Among 13 crystals of four elements, the search looks for a formation energy of -1.9153 eV/atom, within 0.0700 eV/atom. Each candidate is calculated in turn with r2SCAN in VASP 6.6.1. For each candidate, the mean nearest-neighbour distance from earlier calculations is as follows.

```
candidate            mean nearest-neighbour distance (Å)
Mg3Pb3Se4S2 (P4mm)                                  2.71
AlGa2Ag3S6 (P31c)                                   2.42
HfTiAsC (P3m1)                                      2.34
Ga5SbAs2N4 (P3m1)                                   2.05
Sc3Al2GaN6 (Amm2)                                   1.97
HfTiMo2Si8 (P2)                                     2.53
Ti4ZnPbC2 (P-6m2)                                   2.33
Sr3Sc2ZrO9 (P-3m1)                                  2.23
Zn4SiSnO8 (F-43m)                                   1.88
ZrCo6Si2Ge4 (P-6m2)                                 2.39
CaAg2SiO4 (I-42m)                                   1.91
Ni3IrSi2Ge2 (Pm)                                    2.33
Ti2VMoN2 (Imm2)                                     2.01
```

Guide for crystals of four elements, from earlier results: a larger mean nearest-neighbour distance mostly comes with a higher formation energy. HfTiAsC is run first and yields -0.8556 eV/atom. The result exceeds the target, so the search moves to a smaller mean nearest-neighbour distance: Ti2VMoN2 (2.01 Å) yields -1.0563 eV/atom. Too high, so next is Zn4SiSnO8, with its smaller mean nearest-neighbour distance (1.88 Å). It comes out at -1.8925 eV/atom. Zn4SiSnO8 hits the target of -1.9153 eV/atom with -1.8925 eV/atom, after three runs.